We look for a crystal with a volume per atom of 26.184 Å³, within 0.400 Å³. There are 10 crystals of space group P-3m1 that contain sulfur to choose from. Each candidate is calculated on its own, with PBEsol in VASP.

The table below lists the known mean atomic mass of each candidate.

```
candidate	mean atomic mass (u)
SrCa2S3	43.99
Cd6SeS5	76.14
P3Se2S	47.15
CdAg2S2	78.45
Cs6Cu2SO	97.26
GePb2S3	97.20
Pb6SeS5	123.54
Ba2TiMoS6	61.08
LiIrS2	65.82
LiPS2	25.51
```

This rule holds for crystals of space group P-3m1 that contain sulfur in earlier results: if the mean atomic mass is higher, the volume per atom is mostly larger too. It guides the search.

Candidate 1 is Ba2TiMoS6. We get a volume per atom of 21.768 Å³. This is too low. So we pick a crystal with a higher mean atomic mass: Cd6SeS5, with 76.14 u. It gives 20.209 Å³. Against the rule of thumb, Cd6SeS5 moves us away from the target. The mean atomic mass is clearly not all that counts. The search continues. Since the result was below the target, I moved to a higher mean atomic mass and took GePb2S3 (97.20 u). This gave 23.347 Å³. From the last two points, a straight line suggests a mean atomic mass near 116.24 u. We take Pb6SeS5, which has 123.54 u. The result is 26.112 Å³. This value is close enough to 26.184 Å³. We have found our crystal.